We want the minimum direct gap of SiSnC2 (P3m1) to be 2.07 eV, within 0.01 eV, and vary the biaxial strain in the (0001) plane to get there. The calculations use RPBE+D3 in GPAW. The available settings are -2.25, -1.5, -0.75 and 0 %. Runs at other values are not possible.

We start at -2.25 % and obtain 1.98 eV. First run: extreme setting, value too low. Only the settings on one side remain, so -0.75 % comes next. Result: 2.13 eV. From the last two results, a straight line meets the target at roughly -1.35 %. The run at -1.5 %, the closest available, gives 2.07 eV. Since this lies within the tolerance, the setting is accepted and the search ends.